Which of these 13 films with (11-20) faces has a surface energy of 0.98 J/m², give or take 0.10 J/m²? One candidate at a time, PBEsol calculations in GPAW answer that. Based on earlier calculations, the candidates have the following mean nearest-neighbour distance:

```
candidate,crystal structure,film,mean nearest-neighbour distance (Å)
GaAuTe2(11-20),R3m,6.7 Å,2.607
In2AsP(11-20),R-3m,3.9 Å,2.555
VGaGe2(11-20),P3m1,4.1 Å,2.476
GaCuPtAs(11-20),P3m1,3.8 Å,2.454
LiGaTe2(11-20),R3m,4.3 Å,2.554
GaCuSeS(11-20),P3m1,5.8 Å,2.311
TiMoC(11-20),P3m1,6.0 Å,2.037
Ge3C(11-20),P-6m2,3.6 Å,2.055
Al4CuPt(11-20),R-3m,8.2 Å,2.472
ZnSe(11-20),wurtzite,11.9 Å,2.402
Hg2SeS(11-20),P3m1,4.3 Å,2.477
TaNbC2(11-20),P-6m2,9.1 Å,2.152
MoC(11-20),WC type,8.7 Å,2.113
```

Among films with (11-20) faces, a larger mean nearest-neighbour distance mostly goes with a lower surface energy, at least in earlier results. That is a useful guide here.

The first candidate is MoC(11-20), and its surface energy comes out as 3.75 J/m². With the last result too high, LiGaTe2(11-20) follows (mean nearest-neighbour distance 2.554 Å, which is larger), and it gives 0.19 J/m². A straight line through the last two results puts the target at a mean nearest-neighbour distance of about 2.456 Å. Of those left, GaCuPtAs(11-20) comes nearest (2.454 Å), and it gives 0.97 J/m². With that, the search is over, since this crystal meets the target within tolerance.